We want to know at which biaxial strain in the (001) plane the density of HfTi2N3 (C2/m) reaches 8.8 g/cm³, within 0.1 g/cm³. We answer this with PBE calculations in CP2K 2026.2. Runs are available at -3, -1.5, 0, +1.5 and +3 % and at no other settings.

Starting at 0 %, we get a result of 8.4 g/cm³. The value obtained so far is too low. Since stretching a crystal usually lowers its density, the next run uses -1.5 %, which gives 8.6 g/cm³. A straight line through the last two runs reaches the target at about -3.0 %. The nearest available setting is -3 %, which gives 8.8 g/cm³. That is within the tolerance, and the search stops here, after three runs in total.